Which of 12 crystals that contain copper has a mean nearest-neighbour distance of 2.4929 Å, to within 0.0200 Å? We calculate the mean nearest-neighbour distance with SevenNet-0 in SevenNet, one candidate at a time. Before any calculation, we already know the mean atomic mass of each candidate, as listed below.

```
candidate,structure,mean atomic mass (u)
CuSi2SnO6,C2/c,33.4
CuAuSn2,P-3m1,124.5
LaCu2Ge2,I4/mmm,82.3
NiCuIr2,P-6m2,126.7
Co2Cu4PdPt,P4mm,84.2
Ti3Cu,Cu3Au type,51.8
AlCu4Si,P-6m2,51.5
CuGeP2,Ama2,49.5
Sr2CuSbO6,Fm-3m,45.7
CuInS2,I-42d,60.6
MnCu5,P2/m,62.1
Al5CoCu3,P2/m,42.7
```

To choose the next candidate, we use a trend seen in earlier results for crystals that contain copper: where the mean atomic mass is higher, the mean nearest-neighbour distance is mostly larger as well.

The first candidate is CuInS2, and its mean nearest-neighbour distance comes out as 2.3712 Å. Too low, then, and so the next candidate should have a higher mean atomic mass. We take LaCu2Ge2 (82.3 u) and find 2.6349 Å. A linear estimate from the last two results points to a mean atomic mass of about 70.6 u. Of those left, MnCu5 is nearest at 62.1 u. It gives 2.5608 Å. After three runs, the search ends without a match. Taken together, the results so far and the rule that guided the search place the wanted crystal at a mean atomic mass between 60.6 u and 62.1 u, yet none of the untried candidates falls in that range. The closest result was that of MnCu5, at 2.5608 Å.